We ask at which biaxial strain in the (0001) plane the mean nearest-neighbour distance of NbVC2 (P-6m2) reaches 2.1563 Å, within 0.0020 Å. PBE calculations in GPAW answer this. Calculations are available only at -4.5, -3, -1.5 and 0 %.

The first run, at 0 %, gives 2.1738 Å. The current result is too high. It is known that stretching a crystal usually moves its atoms apart. The search therefore moves to -3 %, which gives 2.1427 Å.

Drawing a straight line through the last two results points to about -1.7 %. At the nearest setting, -1.5 %, the result is 2.1576 Å. The result lies within the tolerance. The search ends after three runs.